Using PBE in FLEUR MaX-R8.1, I look for the pressure at which BeO (wurtzite) reaches a minimum direct gap of 7.88 eV, within 0.04 eV. Before these calculations, all structures were relaxed with PBEsol. The settings I can compute are limited to 0, 5, 10 and 20 GPa.

My first run is at 0 GPa. It gives 7.65 eV.

My first run used the setting at one end of the range, and its result came out too low. That leaves only settings on one side, so I ran 10 GPa next, which gives 8.11 eV.

The linear estimate from the last two runs is about 5.0 GPa. I run the closest setting, 5 GPa, and get 7.89 eV.

The value is close enough to 7.88 eV, so I end the search after three runs.

For reference, I give the full list of runs in the order in which they were carried out.

| pressure (GPa) | minimum direct gap (eV) |
|---|---|
| 0 | 7.65 |
| 10 | 8.11 |
| 5 | 7.89 |